**The hunt through crystals with the zinc-blende structure for a given elastic constant C11**

One by one, 9 crystals with the zinc-blende structure can be calculated with r2SCAN+D3(BJ) in VASP 6.6.1. The question is which of them has an elastic constant C11 of 124.6 GPa, within 10.0 GPa.

The table shows the mean nearest-neighbour distance for every candidate, taken from earlier calculations.

<table>
<tr><th>candidate</th><th>mean nearest-neighbour distance (Å)</th></tr>
<tr><td>AlSb</td><td>2.66</td></tr>
<tr><td>GaSb</td><td>2.64</td></tr>
<tr><td>SiC</td><td>1.88</td></tr>
<tr><td>GaAs</td><td>2.44</td></tr>
<tr><td>BP</td><td>1.95</td></tr>
<tr><td>BAs</td><td>2.06</td></tr>
<tr><td>InSb</td><td>2.82</td></tr>
<tr><td>CdTe</td><td>2.82</td></tr>
<tr><td>BSb</td><td>2.27</td></tr>
</table>

Among crystals with the zinc-blende structure, a larger mean nearest-neighbour distance has mostly gone with a lower elastic constant C11 in earlier results, and the search uses this to pick candidates. The search starts with BSb, whose elastic constant C11 turns out to be 200.8 GPa. That is too high, so the next candidate should have a larger mean nearest-neighbour distance: GaAs, at 2.44 Å. It gives 119.8 GPa. This is the crystal the search was looking for, found after two runs.